Screening crystals that contain vanadium for a chosen formation energy

Aim: find which of 12 crystals that contain vanadium reaches a formation energy of −0.531 eV/atom, give or take 0.050 eV/atom. Method PET-OMAD-S, program UPET 0.3.1, one crystal at a time.

For each candidate the mean nearest-neighbour distance is already known from earlier calculations, as follows.

| candidate | structure | mean nearest-neighbour distance (Å) |
|---|---|---|
| V2In | I4/mmm | 2.61 |
| TaV5CN5 | P3m1 | 2.04 |
| V6BiN2 | P312 | 2.08 |
| TiVGe4 | F222 | 2.58 |
| ZrTaV4 | Cm | 2.63 |
| V6SiGe | P-6m2 | 2.58 |
| VW3CN3 | Cm | 1.97 |
| Ta2Nb2VN5 | Imm2 | 2.12 |
| ZrVRe | Imma | 2.74 |
| HfV2N3 | P-3m1 | 2.10 |
| TaVSiC | R3m | 2.20 |
| VZn2InAs4 | I-4 | 2.42 |

In earlier results for crystals that contain vanadium, mean nearest-neighbour distances and formation energies mostly rise together, a larger mean nearest-neighbour distance with a higher formation energy. That guides which candidate I try.

Run 1 is TiVGe4, giving −0.385 eV/atom.

Since the value is too high, I pick TaVSiC, whose mean nearest-neighbour distance is smaller at 2.20 Å. Result: −0.502 eV/atom.

This crystal meets the target of −0.531 eV/atom, and the search is over.